I wanted to know at which pressure the band gap of SiCO4 (Cmmm) reaches 2.312 eV, within 0.010 eV. I answered this with calculations using optB88-vdW in VASP 6.6.1. For the structures I relied on a prior relaxation with PBE+D3(BJ). I can only run the calculation at the following settings: 0, 1, 2 and 3 GPa.

My first run was at 0 GPa, and the result is 2.048 eV. At the extreme setting used first, the result was too low. I therefore turned to the remaining side and ran 1 GPa, which gives 2.162 eV. The linear estimate from the last two runs is about 2.3 GPa. I used 2 GPa, the nearest setting available, and it gives 2.274 eV. The last step went the right way but not far enough, so I ran 3 GPa, further on. It gives 2.309 eV. The result meets the target of 2.312 eV within the tolerance, so the search ends after four runs.